## Matching a required effective hole mass within a set of crystals of three elements

Among 10 crystals of three elements, one is sought whose effective hole mass equals 0.30 mₑ within 0.06 mₑ. The candidates are calculated one after the other with PBE in CP2K. For each candidate, the minimum direct gap has already been calculated. The values are as follows.

```json
[
  {"candidate": "Zn3CdO4 (Cm)", "minimum direct gap (eV)": 0.321},
  {"candidate": "HfNiGe (half-Heusler)", "minimum direct gap (eV)": 1.278},
  {"candidate": "LaScS3 (P3m1)", "minimum direct gap (eV)": 1.814},
  {"candidate": "Sc5AlN6 (R3)", "minimum direct gap (eV)": 1.830},
  {"candidate": "TlPbI3 (cubic perovskite)", "minimum direct gap (eV)": 1.334},
  {"candidate": "NbSbO5 (Cc)", "minimum direct gap (eV)": 1.903},
  {"candidate": "Hf2As2S (P-3m1)", "minimum direct gap (eV)": 0.858},
  {"candidate": "ScBO3 (Pmmn)", "minimum direct gap (eV)": 3.303},
  {"candidate": "Zn4SnS6 (Cc)", "minimum direct gap (eV)": 1.290},
  {"candidate": "Sc2SO2 (I4/mmm)", "minimum direct gap (eV)": 2.266}
]
```

Among crystals of three elements, a larger minimum direct gap has in earlier results mostly gone with a larger effective hole mass, and the search is guided accordingly.

1. For HfNiGe, the first candidate, the calculation gives 0.51 mₑ.
2. To lower the result, the search moves to a smaller minimum direct gap: Hf2As2S, with 0.858 eV, gives 0.27 mₑ.

This lies within the tolerance, and the crystal is accordingly the one sought.